The search here runs through 11 sulfur-doped crystals, looking for a maximum gap near the Fermi level of 1.55 eV within 0.10 eV. Each candidate is calculated in turn with r2SCAN, using the unnamed code. Each candidate's change in volume per atom has been calculated before, and the values are listed below.

| candidate | crystal structure | defect | change in volume (%) |
|---|---|---|---|
| Mg2GeO4 | spinel | S-doped, cell of 56 atoms | 2.7 |
| Ga3SbAs2 | P3m1 | S-doped, cell of 24 atoms | -1.6 |
| TiAl2O5 | Cmcm | S-doped, cell of 48 atoms | 4.6 |
| Al2AsP | P3m1 | S-doped, cell of 48 atoms | -0.3 |
| CdGeP2 | I-42d | S-doped, cell of 32 atoms | 0.7 |
| SrAl4O7 | C2/c | S-doped, cell of 24 atoms | 3.8 |
| GaAlAs2 | Pmn2_1 | S-doped, cell of 32 atoms | 0.0 |
| In2Si2O7 | C2/m | S-doped, cell of 44 atoms | 2.5 |
| Ga4GeSb2Se | I-42m | S-doped, cell of 40 atoms | -0.7 |
| BaTe | rock salt | S-doped, cell of 32 atoms | -1.6 |
| SrTiO3 | I4/mcm | S-doped, cell of 40 atoms | 3.3 |

Among sulfur-doped crystals, a larger change in volume per atom has mostly gone together with a larger maximum gap near the Fermi level in earlier results, and that pattern guides the search.

1. To begin, S-doped Mg2GeO4 is calculated. Its maximum gap near the Fermi level is 2.94 eV.
2. Too high, then. Next is S-doped GaAlAs2, whose change in volume per atom of 0.0 % is smaller, and it yields 1.51 eV.

This is the crystal the search was looking for, found after two runs.